The aim here is to find the pressure at which NaN3 (C2/m) has a lattice parameter c of 5.3429 Å, to within 0.0200 Å. The runs were done with PBEsol in Quantum ESPRESSO 7.5. Calculations are available only at the following settings: 0, 1.5, 3, 4.5 and 6 GPa.

Starting from 6 GPa, the first result is 4.9196 Å. The value so far is too low. Since pressure usually shortens the lattice parameters, the next setting to try is 3 GPa, which gives 5.0174 Å. That moved toward the target without reaching it. Going further, to 0 GPa, gives 5.3552 Å. That meets the target within the tolerance, which ends the search after three runs.